For MgZr2Hf (Pmm2), which pressure gives a mean nearest-neighbour distance of 3.022 Å? A result within 0.004 Å counts. We find out with PBEsol in VASP 6.6.1. Pick from 0, 2, 4, 6 and 8 GPa. Those are the only settings we can run.

The first run, at 8 GPa, gives 2.983 Å.

With the value too low, we look to what we know: pressure usually brings the atoms closer together. This points to 4 GPa, which gives 3.020 Å. This is close enough to the target of 3.022 Å, and we stop after two runs.